Using rev-vdW-DF2 in VASP, the density of GaBi2SbTe6 (Cm) is calculated at several values of the biaxial strain in the (100) plane until it comes to 6.97 g/cm³, within 0.01 g/cm³. The available settings are -1.5, -0.75, 0, +0.75 and +1.5 %. Runs at other values are not possible.

We start at 0 % and obtain 7.01 g/cm³.
Current value: too high. Because stretching a crystal usually lowers its density, the search moves toward +0.75 %. Result: 6.97 g/cm³.
That is close enough to the target 6.97 g/cm³, and the search ends after two runs.